The mean nearest-neighbour distance of Zn2Al3GaO8 (Cm) depends on the biaxial strain in the (100) plane. Using SevenNet-0 in SevenNet 0.13.0, we search for the setting that brings it to 1.9240 Å, within 0.0009 Å. Calculations can be carried out only at the following settings: 0, +0.8, +1.6 and +2.4 %.

Starting at 0 %, the value comes out as 1.9174 Å. The value obtained so far is too low. Since stretching a crystal usually moves its atoms apart, the next run uses +0.8 %, which gives 1.9240 Å. The result falls within the tolerance, and the search stops after two runs.